**Screening crystals of three elements for a given maximum zone-centre phonon frequency without LO shift**

We look for a maximum zone-centre phonon frequency without LO shift of 300 cm⁻¹, within 10 cm⁻¹, among 11 crystals of three elements. Each candidate is calculated in turn with PET-OMAD-S in UPET. From previous calculations, the volumes per atom of the candidates are:

```
candidate  structure  volume per atom (Å³)
AlCu6Pb         Pmm2                 13.40
K2PbAs2         Ibam                 34.79
Al7As3P4          Cm                 21.45
KBrF4         I4/mcm                 17.78
TaNb2P3         Fdd2                 15.53
Hg3SeS2         P3m1                 26.45
Cd6Te5Se        P2/m                 26.22
ZrWGe           Ima2                 17.01
SrGa3Pt         I4mm                 20.07
MgIrAs2          R3m                 23.17
Zr5Nb2N7        C2/m                 11.42
```

For crystals of three elements, earlier results suggest that volume per atom and maximum zone-centre phonon frequency without LO shift move in opposite directions: a larger volume per atom usually means a lower maximum zone-centre phonon frequency without LO shift. This is how the candidates are chosen. First calculated: Hg3SeS2, giving 269 cm⁻¹. Since the value lies below the target, we take Cd6Te5Se, whose volume per atom is smaller at 26.22 Å³. Its result is 141 cm⁻¹. The calculation for Cd6Te5Se moved away from the target. The volume per atom does not decide everything, and the search continues from here. Since the value lies below the target, we take ZrWGe, whose volume per atom is smaller at 17.01 Å³. Its result is 299 cm⁻¹. The result is within the tolerance. This is the crystal we were searching for.